How the biaxial strain in the (100) plane sets the minimum direct gap of Cd3HgTe4 (Cm)

The question is simple: for which biaxial strain in the (100) plane does the minimum direct gap of Cd3HgTe4 (Cm) come to 0.964 eV, within a margin of 0.020 eV? Calculations with HSE06@PBE in GPAW 26.7.0 supply the answer. The structures used here come from an earlier relaxation with PBEsol, a different method from the one used for the values. The calculations can only be run at a fixed set of settings, however: -1, 0, +1 and +2 %.

The opening run is made at 0 % and returns 1.014 eV. That is too high, and a single run does not show which way to go, so a second is made at -1 %. It gives 1.023 eV. Since the result moved the wrong way, +1 %, on the opposite side, comes next, with 0.894 eV. No available setting hits the target. The neighbouring settings 0 % and +1 % bracket 0.964 eV, yet both miss it by more than the tolerance allows. The nearest result comes from 0 %, with 1.014 eV. Interpolating linearly between them puts the target at roughly +0.4 %.